Adjusting biaxial strain in the (0001) plane to reach a chosen mean nearest-neighbour distance in Si3Sn (P3m1)

I wanted to find the biaxial strain in the (0001) plane at which the mean nearest-neighbour distance of Si3Sn (P3m1) reaches 2.4154 Å, within 0.0020 Å, using PBE calculations in ABINIT. The available settings are limited to -2, -1, 0, +1 and +2 %, and I have no runs at any other value.

The first run, at -1 %, gave 2.4263 Å.

So far the result is too high. It is known that stretching a crystal usually moves its atoms apart. On that basis I continued with -2 %, which gave 2.4164 Å. At -2 % I obtained 2.4164 Å, which meets the target. In total I needed two runs.